### Finding the biaxial strain in the (10-10) plane at which Ti2AlC (P6_3/mmc) reaches a target density

Calculations with HSE03 in the unnamed plane-wave code are used to find the biaxial strain in the (10-10) plane at which the density of Ti2AlC (P6_3/mmc) equals 3.98 g/cm³ to within 0.01 g/cm³. Within this work, runs are possible at 0, +1.5, +3 and +4.5 % and at no other settings.

First, 0 % is tried, giving 4.08 g/cm³. It is known that stretching a crystal usually lowers its density. With the present value too high, the next run therefore uses +3 %, which yields 3.88 g/cm³. The last two runs, joined by a straight line, place the target at about +1.5 %. At +1.5 %, the nearest setting to that, the result is 3.98 g/cm³. With this value inside the tolerance, the search is complete after three runs.